### Search for the share of Rb replaced by K that gives RbCdCl3 (cubic perovskite) the wanted mean nearest-neighbour distance

Using GPAW with PBE, a series of runs for RbCdCl3 (cubic perovskite) was made to locate the share of Rb replaced by K that gives a mean nearest-neighbour distance of 2.8381 Å to within 0.0007 Å. At 0, 25, 50, 75 and 100 %, and at no other setting, runs could be performed.

At 25 %, the initial value is 2.8481 Å. A second run at 0 % is needed, since the first value lies above the target and says nothing about the direction. It returns 2.8528 Å. Next, 75 % is chosen as the available setting nearest to 78 %, where a straight line through the last two results meets the target. It gives 2.8398 Å. Moving in the same direction but further, to 100 %, yields 2.8378 Å. Since this is within the tolerance, no further runs are needed, and the search is complete after four runs. Between the runs, interpolation gives about 96.3 % as the setting for exactly 2.8381 Å.

For reference, the runs discussed above are summarized below in chronological order.

\begin{tabular}{lr}
\hline
share replaced (\%) & mean nearest-neighbour distance (Å) \\
\hline
25 & 2.8481 \\
0 & 2.8528 \\
75 & 2.8398 \\
100 & 2.8378 \\
\hline
\end{tabular}